The question here is which share of Hf replaced by Zr sets the lattice parameter c of HfN (rock salt) to 4.4947 Å, within 0.0030 Å, and we answer it with PET-OMAD-S calculations in UPET. Calculations are possible at 0, 33.3, 66.7 and 100 % and at no intermediate or further settings.

A first calculation at 100 % gives 4.5498 Å. A first result above the target at the outermost setting leaves only one direction open. The search therefore turns to 33.3 % and finds 4.5127 Å. A linear estimate from the last two runs places the target near 1 %. We run at 0 %, the closest setting available, and obtain 4.4964 Å. This is close enough to the target of 4.4947 Å, which ends the search after three runs.